We seek the pressure at which Sn2SeS3 (P3m1) has a lattice parameter c of 11.86 Å, to within 0.06 Å, and determine it with r2SCAN+D3(BJ) calculations in GPAW. We are restricted to the settings 0, 1, 2 and 4 GPa, since these are the only ones for which calculations can be run.

A first calculation at 1 GPa yields 11.70 Å. It helps here to recall that pressure usually shortens the lattice parameters. The value obtained so far is too low, so the next run uses 0 GPa, on the side this indicates, and yields 11.99 Å. Here the search finds no suitable setting. The target of 11.86 Å falls between the results for 0 GPa and 1 GPa, yet both miss it by more than the tolerance. The best available choice is 0 GPa, with 11.99 Å. Linear interpolation between the two results suggests the target would be met at about 0.4 GPa.